Target: a lattice parameter a of 4.94 Å ± 0.03 Å for InN (zinc blende). The setting varied is share of In replaced by Ga, and each run is a PBE+D3 calculation in SIESTA. The available settings are limited to 0, 25, 50, 75 and 100 %.

Run 1 is at 50 % and gives 4.80 Å.

As the result falls short of the target and one run cannot indicate the way to go, a further calculation is done at 25 %, with a result of 4.93 Å.

The value is accepted, being within the tolerance, and the search ends.